Target: a band gap of 1.41 eV, within 0.20 eV. Candidates: 8 crystals of four elements. Each is calculated with B1WC in VASP, one at a time. The mean nearest-neighbour distance of each candidate is known from earlier calculations:

| candidate | mean nearest-neighbour distance (Å) |
|---|---|
| ZnCdSn2O6 (R3) | 2.0495 |
| Ba2TaGaO6 (Fm-3m) | 2.1581 |
| MgAg2GeSe4 (I-4) | 2.4516 |
| Sr6Si2SO (C2/m) | 2.6911 |
| Ba2TaAlO6 (Fm-3m) | 2.1291 |
| Sn4TeSeS6 (R3m) | 2.5985 |
| NaAl2AgSe4 (I-4) | 2.4660 |
| ScAlGa2O6 (R3) | 1.9142 |

Earlier results for crystals of four elements show that those with a larger mean nearest-neighbour distance mostly have a smaller band gap. This guides the choice. First candidate: ScAlGa2O6. Result: 5.45 eV. Too high. Next is NaAl2AgSe4, whose mean nearest-neighbour distance is larger at 2.4660 Å. The result is 2.77 eV. The result exceeds the target. We move to Sr6Si2SO, with a larger mean nearest-neighbour distance of 2.6911 Å, and get 1.27 eV. That is within the tolerance, so this crystal is the one sought. The search took three runs.